We look for a crystal with a Debye temperature of 263.3 K, allowing 10.0 K. There are 9 candidates, all crystals of space group I-4m2. The calculations use r2SCAN in the unnamed code, one candidate at a time.

Earlier calculations give the mean nearest-neighbour distance of each candidate. The table lists them.

| candidate | mean nearest-neighbour distance (Å) |
|---|---|
| In2CuBiSe2 | 2.60 |
| Mg2Cd3S5 | 2.49 |
| VWC | 2.01 |
| Mg2Cd3Se5 | 2.61 |
| CaCoNiSi2 | 2.43 |
| ZnHg4S5 | 2.50 |
| In3Sb2P | 2.72 |
| Li2ScInO4 | 2.13 |
| Mg2Cd3Te5 | 2.81 |

We choose by mean nearest-neighbour distance. For crystals of space group I-4m2, a larger mean nearest-neighbour distance has mostly gone with a lower Debye temperature.

First candidate: ZnHg4S5. Result: 182.0 K.

This is too low, so we need a smaller mean nearest-neighbour distance. CaCoNiSi2 has 2.43 Å. Its result is 509.9 K.

The last two results give a straight line. The target lies at a mean nearest-neighbour distance of about 2.48 Å. Of the candidates left, Mg2Cd3S5 is closest (2.49 Å). It gives 257.7 K.

This crystal matches the target. The search ends.